Using PBEsol in VASP, we look for the biaxial strain in the (100) plane that brings the volume per atom of Sr2HfTiO6 (Pmm2) to 12.6 Å³, within 0.1 Å³. Now, runs can be done at -3, -1.5, 0, +1.5 and +3 %, but not at any other setting.

Beginning at +1.5 %, the result is 13.2 Å³. The value so far is too high, and since stretching a crystal usually gives it more volume, the next setting to try is −1.5 %, which gives 12.6 Å³. That is within the tolerance of the target, so the search stops here.